TaNbAg2O6 (R3): finding the biaxial strain in the (11-20) plane that gives a chosen band gap

The task is to find the biaxial strain in the (11-20) plane that gives TaNbAg2O6 (R3) a band gap of 2.26 eV, to within 0.01 eV. The band gap is calculated with r2SCAN in VASP. Only the settings 0, +0.8, +1.6 and +2.4 % can be computed.

The first run, at +1.6 %, gives 2.18 eV. The result lies below the target. A single run cannot reveal the trend, so the next run is at +0.8 %. The value there is 2.21 eV.

By a linear estimate, the target lies at about -0.53 %. The closest setting we can use is 0 %, which gives 2.26 eV. This lies within the tolerance. The search ends here.